# The volume per atom of TiO2 (P3_221) as a function of the biaxial strain in the (0001) plane

The aim here is to find the biaxial strain in the (0001) plane at which TiO2 (P3_221) has a volume per atom of 19.47 Å³, to within 0.02 Å³, using PBEsol in VASP. Runs can be carried out at -1.5, -0.75, 0, +0.75 and +1.5 % but not in between or beyond these settings.

At 0 %, the starting point, the result is 19.70 Å³. So far the value is too high. Since stretching a crystal usually gives it more volume, the next run moves to the side that this points to, with -0.75 %, and gives 19.60 Å³. From a linear estimate based on the last two runs, the target lies at about -1.73 %. Running at -1.5 %, the nearest available setting, yields 19.46 Å³. This meets the tolerance, and the search ends here, having taken three runs in total.